Our task is to find the share of Sn replaced by Nb that brings the lattice parameter a of SnS2 (single layer) to 3.59 Å, within 0.02 Å. Each trial is a calculation with PBE, run in SIESTA. Only a fixed set of settings can be run: 0, 25, 75 and 100 %.

The first run, at 100 %, gives 3.39 Å. The opening run, at one extreme of the settings, fell short of the target. Because of this, only settings on one side are left. We try 75 % next and obtain 3.59 Å. This is within the tolerance of the target, so the search ends after two runs.